In this example, runs with PBEsol in VASP are made at different settings of strain along [001] under uniaxial stress until the density of FeBiI (Pmn2_1) lies within 0.01 g/cm³ of 9.18 g/cm³. Runs can be carried out at -2.25, -1.5, -0.75 and 0 %, and at no other setting.

We begin at 0 %, which yields 9.15 g/cm³. The value so far is too low. Since stretching a crystal usually lowers its density, the next setting is -1.5 %, which gives 9.22 g/cm³. A linear estimate gives about -0.64 %. The next run uses the nearest available setting, -0.75 %, and yields 9.18 g/cm³. This meets the target of 9.18 g/cm³ within the tolerance. The search is complete.